Our target is a band gap of 1.262 eV for HgSe (zinc blende), within 0.050 eV. We vary the thickness of a film with (110) faces and calculate each setting with HSE06 in VASP. Before these calculations, we relax the crystal structures with PBE. Here the calculation accepts only a few settings, namely 4.4, 6.6, 8.9 and 11.1 Å.

Our first setting is 11.1 Å. It gives 0.950 eV.

Our first choice is the setting at one end of the range, and the result is too low. Only one side is left to search. We continue with 8.9 Å, which gives 1.266 eV. We are now within the tolerance, so no further run is needed. The search takes two runs in total.